Screening crystals that contain tin by volume per atom

SevenNet-l3i5 calculations in SevenNet are run on 11 crystals that contain tin, one at a time, until one shows a volume per atom of 26.0 Å³ within 0.7 Å³.

The mean atomic mass of each candidate is already known:

```
candidate,structure,mean atomic mass (u)
Hf4SiGeSn2O16,P-4m2,55
HfZn2SnO6,R3,52
GaSnF5,Immm,40
Si2SnCO8,P3m1,26
BaSn2PbSe6,P4/mmm,106
Cu2SnS3,Cc,57
Sr4Li4Al3Sn,P3m1,48
Mg2Sn2SeS3,Cm,58
Zr2SnPbO6,Pmm2,60
Zr5SiSn3,P6_3/mcm,93
CaTi2SnO6,Fm-3m,35
```

Earlier calculations on crystals that contain tin show mean atomic masses and volumes per atom rising mostly together: a higher mean atomic mass tends to come with a larger volume per atom. The search relies on this.

We begin with HfZn2SnO6. Its volume per atom comes out as 11.8 Å³. The value is too low. Moving to a higher mean atomic mass, we take BaSn2PbSe6, whose mean atomic mass is 106 u, and obtain 29.2 Å³. By a linear estimate, the target corresponds to a mean atomic mass of about 96 u. The next candidate is Zr5SiSn3, nearest at 93 u, which gives 21.5 Å³. The search is complete without a hit. Its guiding rule, applied to the results, places the mean atomic mass of the wanted crystal between 93 u and 106 u. All untried candidates fall outside this window. The closest value, 29.2 Å³, was found for BaSn2PbSe6.